**The work function of films that contain gallium and the choice of a crystal**

Among 11 films that contain gallium, we look for one whose work function is 5.462 eV, to within 0.040 eV. Each candidate is calculated in turn with PBEsol, using the unnamed code.

For each candidate, the mean nearest-neighbour distance is already known from previous calculations, and the table below gathers them.

```
candidate          crystal structure                     film  mean nearest-neighbour distance (Å)
Ga5Bi3As2(110)                     –  11 Å, As at the surface                                2.592
Sc4GaPt3(11-20)                 R-3m                    6.9 Å                                2.725
Ti2GaPt2Sb(110)                I-42d                   10.7 Å                                2.538
Ti3Ga(0001)                 P6_3/mmc                   20.7 Å                                2.750
Cr2GaC(10-10)               P6_3/mmc                    7.4 Å                                2.085
AlGa8Ni6(10-11)                  R-3                   11.1 Å                                2.373
Ga2In7Ru3(100)                     –  10 Å, Ga at the surface                                2.604
MnGaFeAs(001)                   P2_1                    4.7 Å                                2.438
GaCuO2(10-10)                   R-3m                    4.3 Å                                1.830
Al2GaBSb2As2(010)                 Cm                    6.0 Å                                2.317
NaLiGa8(010)                    C2/m                    6.3 Å                                2.636
```

Within films that contain gallium, earlier results show a larger mean nearest-neighbour distance mostly paired with a smaller work function, and this is what guides the choice here.

The search starts with Ga2In7Ru3(100). Its work function is 4.327 eV. To bring the value up, we move to a smaller mean nearest-neighbour distance and take Cr2GaC(10-10), at 2.085 Å. The calculation gives 4.032 eV. Contrary to the rule of thumb, Cr2GaC(10-10) lies further from the target. Evidently the mean nearest-neighbour distance is not the whole story, and we continue. Since the value is too low, the next candidate is GaCuO2(10-10), with a smaller mean nearest-neighbour distance of 1.830 Å. Its result is 5.475 eV. This crystal satisfies the search, which ends here after three runs.